## Dependence of the maximum zone-centre phonon frequency without LO shift of BN (single layer) on strain along a shortest lattice vector under uniaxial stress

The strain along a shortest lattice vector under uniaxial stress at which the maximum zone-centre phonon frequency without LO shift of BN (single layer) reaches 1459.01 cm⁻¹, within 5.00 cm⁻¹, is sought by calculations with LDA in GPAW. The available settings are limited to -2.4, -1.2, 0, +1.2 and +2.4 %.

The search is started at 0 %, where 1391.97 cm⁻¹ is obtained. This is too low, and one run does not show which way to go, so a second run is made at +2.4 %. It gives 1359.69 cm⁻¹.

The last step went the wrong way, so -1.2 %, on the other side, is run next. It gives 1425.56 cm⁻¹. A linear estimate from the last two runs places the target at about -3.0 %. The run is made at -2.4 %, the nearest available setting, and gives 1457.63 cm⁻¹. This is within the tolerance, and the search ends after four runs.